Band gap target across crystals of space group C2/c

Which of 10 crystals of space group C2/c has a band gap of 3.6 eV, within 0.2 eV? Candidates are calculated one by one with PBE in SIESTA. For each candidate, mean nearest-neighbour distance is already known from earlier calculations:

```json
[
  {"candidate": "Zr3HfO8", "mean nearest-neighbour distance (Å)": 2.077},
  {"candidate": "Cr2F5", "mean nearest-neighbour distance (Å)": 1.936},
  {"candidate": "Ni5Ge3", "mean nearest-neighbour distance (Å)": 2.404},
  {"candidate": "TaPO5", "mean nearest-neighbour distance (Å)": 1.666},
  {"candidate": "NaScSi2O6", "mean nearest-neighbour distance (Å)": 1.760},
  {"candidate": "Mg2Zn", "mean nearest-neighbour distance (Å)": 2.921},
  {"candidate": "NaInSi2O6", "mean nearest-neighbour distance (Å)": 1.763},
  {"candidate": "Zr3HfSe8", "mean nearest-neighbour distance (Å)": 2.663},
  {"candidate": "ScInSi2O7", "mean nearest-neighbour distance (Å)": 1.737},
  {"candidate": "Zr3HfS8", "mean nearest-neighbour distance (Å)": 2.532}
]
```

Among crystals of space group C2/c, earlier results link a larger mean nearest-neighbour distance to a smaller band gap in most cases. The search uses this to pick the next candidate. First candidate: Zr3HfSe8. Band gap: 0.7 eV. The result is below target, so Cr2F5, with a smaller mean nearest-neighbour distance of 1.936 Å, is next. It gives 0.3 eV. Cr2F5 moves away from the target despite its mean nearest-neighbour distance. The rule of thumb is only rough. Result too low. Next candidate TaPO5, mean nearest-neighbour distance 1.666 Å, smaller than before. Result 3.5 eV. TaPO5 gives 3.5 eV. Target met after three runs.